A target minimum direct gap among crystals that contain tin

Among 10 crystals that contain tin, we look for a minimum direct gap of 1.4 eV with a tolerance of 0.1 eV. The minimum direct gap of each candidate is calculated with r2SCAN in the unnamed code, one at a time.

Each candidate's formation energy is known from earlier calculations. The values are:

```
candidate	structure	formation energy (eV/atom)
SiGeSnO6	P1	-2.074
Li2BeSnS4	I-4	-1.119
BeAu2SnS4	I-4	-0.380
GeSnO4	P6_3mc	-1.475
LiTiSnBiO6	R3	-2.160
Mg2SnSe3	P-3m1	-1.064
Mg8SiGe2Sn	I4/mmm	-0.280
ZrHf2SnO8	R3m	-3.175
Sn2SeS3	R-3m	-0.488
Zr2HfSnSe2O6	Fmm2	-2.635
```

Earlier results for crystals that contain tin show that those with a higher formation energy mostly have a smaller minimum direct gap. This rule guides the choice of the next candidate. First, LiTiSnBiO6 is calculated. The result is a minimum direct gap of 2.6 eV. This is too high, so the next candidate should have a higher formation energy. We take Li2BeSnS4, whose formation energy is -1.119 eV/atom. It gives 3.0 eV. Li2BeSnS4 gives a result further from the target, although the rule of thumb suggested otherwise. Other factors besides the formation energy play a role. The search continues. To lower the result, we choose a higher formation energy. The candidate Mg8SiGe2Sn (-0.280 eV/atom) gives 0.4 eV. From the last two results, a straight line points to a formation energy near -0.603 eV/atom. Sn2SeS3 is nearest among those left, with -0.488 eV/atom, and gives 1.1 eV. Too low. Following the rule of thumb, we pick Mg2SnSe3, with a lower formation energy of -1.064 eV/atom. The result is 1.3 eV. No further crystals need to be checked, because this result is within the tolerance. This crystal is the one that was looked for.